Which thickness of a film with (11-20) faces brings In2AsP (R3m) to the wanted mean nearest-neighbour distance?

This report tracks a search: we vary the thickness of a film with (11-20) faces for In2AsP (R3m) until its mean nearest-neighbour distance reaches 2.5798 Å within 0.0005 Å, calculating with MACE-MPA-0 in MACE. We restrict the search to 4.2, 6.3, 8.5 and 10.6 Å, since the setup allows runs at these settings only.

At 4.2 Å, the first calculation yields 2.5544 Å. At the outermost setting the first run gives a value that is too low. The remaining candidates all lie on one side, and the next run, with 8.5 Å, gives 2.5814 Å. With the target bracketed by 4.2 Å and 8.5 Å, we choose 6.3 Å next and obtain 2.5801 Å. This falls within the tolerance, which completes the search in three runs.